The strain along [110] under uniaxial stress at which InTe (I4/mcm) reaches a target density

For InTe (I4/mcm), we search for the strain along [110] under uniaxial stress that brings the density to 6.052 g/cm³. A result within 0.004 g/cm³ counts as a match. The method is PBE, and the program is GPAW. Only the following settings are possible for the runs: -2.25, -1.5, -0.75 and 0 %.

The first run is at −1.5 %. It gives 6.112 g/cm³. The value so far is too high. We know that stretching a crystal usually lowers its density. So the next run used −0.75 %. It gave 6.084 g/cm³.

The last two runs give a linear estimate of about +0.11 %. The nearest available setting is 0 %. It gives 6.054 g/cm³. This is within the tolerance of the target, so the search ends.